Task: find the biaxial strain in the (110) plane that gives CdGeP2 (I-42d) an extinction coefficient at 589 nm of 0.559, within 0.030. The answer comes from HLE17 calculations done in VASP. Before these calculations, the structures had been relaxed with HSE06. Only 0, +0.8, +1.6 and +2.4 % are possible as settings for the runs.

The first setting is +2.4 %, and it gives 0.968. The result of the first run, taken at an end of the available settings, is too high. This leaves the settings on one side only. With +1.6 %, the calculation gives 0.762. By a linear estimate from the last two runs, the target lies at about +0.81 %. The next run uses the nearest setting, +0.8 %, and gives 0.573. This is within the tolerance, and the search ends after three runs.